# Adjusting biaxial strain in the (0001) plane to set the band gap of AlGaO3 (R3c)

Target: band gap of AlGaO3 (R3c) equal to 4.024 eV, tolerance 0.020 eV. Variable: biaxial strain in the (0001) plane. Method: PBE. Program: VASP. Runs are available only at the following settings: -3, -2, -1 and 0 %.

First run: setting -1 %, result 3.761 eV.
This is below the target. One run does not show in which direction to move, so a second run is made at 0 %. It gives 3.615 eV.
Assuming a linear dependence between the last two runs gives -2.8 %. The closest setting available, -3 %, yields 4.011 eV.
The result agrees with the target of 4.024 eV within the tolerance. The search is complete after three runs.

Summary of all runs, in the order carried out:

| strain (%) | band gap (eV) |
|---|---|
| -1 | 3.761 |
| 0 | 3.615 |
| -3 | 4.011 |